Biaxial strain in the (10-10) plane required for a target band gap in LiBr (NiAs type)

A target band gap of 4.94 eV, with a tolerance of 0.01 eV, is set for LiBr (NiAs type). The required biaxial strain in the (10-10) plane is located by calculations with PW91 in FLEUR. The geometries used here were obtained from an earlier relaxation with PBE. No settings other than -3, -2, -1 and 0 % can be used for runs.

At 0 %, a value of 4.88 eV is obtained in the first run. -2 % was chosen next and gave 4.99 eV. It was selected because the first run, made at an extreme setting, gave a value that was too low, which leaves only the settings on one side.

From a straight line through the two most recent results, the target is expected near -1.1 %. At -1 %, the closest available setting, 4.94 eV is obtained. With 4.94 eV at -1 %, the target is reached.